For MgS (rock salt), the pressure is varied until the mean nearest-neighbour distance equals 2.56 Å within 0.01 Å. All runs use PBEsol in VASP. Calculations are possible at 0, 3, 6, 9 and 12 GPa and at no other setting.

First, 9 GPa is tried, giving 2.51 Å. So far the result is too low. It is known that pressure usually brings the atoms closer together. The next setting was therefore 6 GPa, which gave 2.53 Å. Progress was made in the right direction, but more is needed. A run at 0 GPa gives 2.59 Å. A linear estimate from the last two runs puts the target near 3.0 GPa. The closest setting available is 3 GPa, which gives 2.56 Å. This result lies within the tolerance, so no further runs are needed. Total: four runs.